# Finding the biaxial strain in the (0001) plane at which TiSn2Se3S3 (P3m1) reaches a target density

The aim is the biaxial strain in the (0001) plane that brings the density of TiSn2Se3S3 (P3m1) to 5.08 g/cm³, within 0.01 g/cm³. Calculations with PBE+D3(BJ) in the unnamed plane-wave code answer this. Computations were restricted to -2.25, -1.5, -0.75 and 0 %.

We start at 0 %, which gives 5.03 g/cm³.

The current value is too low, and stretching a crystal usually lowers its density. Accordingly, −0.75 % is tried next and yields 5.08 g/cm³. The result matches the target of 5.08 g/cm³ within tolerance, and no further runs are needed.